# Dependence of the band gap of SiC (P6_3mc) on strain along [1-100] under uniaxial stress

The question is at which strain along [1-100] under uniaxial stress the band gap of SiC (P6_3mc) reaches 2.27 eV, within 0.01 eV. Calculations with PBE+D3 in CP2K answer it. Calculations are available only at 0, +0.8, +1.6 and +2.4 %, so the answer must be chosen from these settings.

The search begins at 0 % with a value of 2.31 eV. A value above the target at the extreme first setting leaves only the settings on one side. Of these, +1.6 % comes next and yields 2.23 eV. A straight line through the two latest results gives about +0.80 % for the target. The nearest available setting, +0.8 %, yields 2.27 eV. The target of 2.27 eV is thereby reached within the tolerance, after three runs in total.

The table below lists all runs described above, in the order in which they were performed.

```
strain (%),band gap (eV)
0,2.31
1.6,2.23
0.8,2.27
```